We wanted to find the strain along [100] under uniaxial stress at which Fe3Se4 (C2/m) had a volume per atom of 14.93 Å³, give or take 0.02 Å³. For that we ran PBEsol in VASP. Only the settings -3, -2, -1 and 0 % are admissible for the calculations.

We started at 0 % and got 15.24 Å³. At this point the value was too high. We knew that stretching a crystal usually gives it more volume, so we moved to −2 %, which gave 15.01 Å³.

From the last two runs, a linear estimate gave about −2.7 %. We could not run exactly there, so we took −3 % and got 14.92 Å³. That landed within the tolerance, which ended the search.